The search covers 11 crystals of 5 elements. The goal is an effective electron mass within 0.02 mₑ of 0.42 mₑ, computed with PBE in the unnamed plane-wave code for one candidate after another.

Earlier calculations give the minimum direct gap of each candidate:

| candidate | minimum direct gap (eV) |
|---|---|
| CsYWMoO8 (P3m1) | 4.21 |
| Ba2Cd2BiAsF2 (P4mm) | 0.48 |
| ZrHf2Si4SnO16 (Immm) | 2.14 |
| HfSiGeSnO8 (Cm) | 2.76 |
| Y2Sc2AlIn3N8 (P2) | 1.10 |
| Zn3Cd3TeSe3S2 (P31m) | 0.85 |
| LiLaZrTiO6 (P2/m) | 2.31 |
| ZnCd3Sn2Se5S (P3m1) | 0.71 |
| BaSrZrPbO6 (Pmm2) | 1.75 |
| NaBe2BO3F2 (R32) | 5.60 |
| In2Ag2IBr2Cl (P4mm) | 1.77 |

Earlier calculations on crystals of 5 elements show minimum direct gaps and effective electron masses rising mostly together: a larger minimum direct gap tends to come with a larger effective electron mass. The search relies on this.

The first calculation, for Zn3Cd3TeSe3S2, gives an effective electron mass of 0.09 mₑ. The value is too low. Moving to a larger minimum direct gap, we take ZrHf2Si4SnO16, whose minimum direct gap is 2.14 eV, and obtain 0.64 mₑ. A straight line through the last two results puts the target at a minimum direct gap of about 1.62 eV. Of the remaining candidates, BaSrZrPbO6 comes nearest (1.75 eV) and gives 0.34 mₑ. A straight line through the two latest results reaches the target at a minimum direct gap near 1.85 eV. In2Ag2IBr2Cl has the closest minimum direct gap of the remaining crystals, 1.77 eV, and yields 0.41 mₑ. In2Ag2IBr2Cl meets the target with 0.41 mₑ, after four runs.